Adjustment of biaxial strain in the (001) plane to set the band gap of BaHf2PbO6 (P4/mmm)

Target: band gap of BaHf2PbO6 (P4/mmm) equal to 3.57 eV ± 0.01 eV, varying the biaxial strain in the (001) plane. Method: PBE, run in CP2K. All calculations use structures previously relaxed with LDA. Only the settings -3, -2, -1 and 0 % can be computed.

A first calculation at 0 % returns 3.68 eV. An extreme setting was used first and gave a value above the target. The search is thus confined to the settings on the opposite side, of which -1 % is taken next. It yields 3.65 eV.

Assuming a straight line through the last two results, the target lies near -3.7 %. The run is made at the closest available setting, -3 %, and gives 3.57 eV. The value at -3 %, 3.57 eV, satisfies the target of 3.57 eV.